This part asks at which biaxial strain in the (001) plane the band gap of Al2O3 (Pna2_1) comes to 5.09 eV, with a tolerance of 0.02 eV. To answer this, calculations were run with PBEsol in the unnamed plane-wave code. No settings other than -2, -1, 0, +1 and +2 % can be used in the calculations.

The first run, at -1 %, gives 5.05 eV.

The value is below the target. Since a single run does not show the direction, a second run at 0 % is needed, and it gives 4.95 eV.

The change went the wrong way. A run at -2 %, on the other side, gives 5.15 eV.

The target of 5.09 eV lies between the results for -2 % and -1 %, which are neighbouring settings, but neither result is within the tolerance. The closest is -1 %, with 5.05 eV. A straight line between the two results reaches the target at about -1.4 %.

The following table gathers every run from this section, listed in the order they were made.

```
strain (%)	band gap (eV)
-1	5.05
0	4.95
-2	5.15
```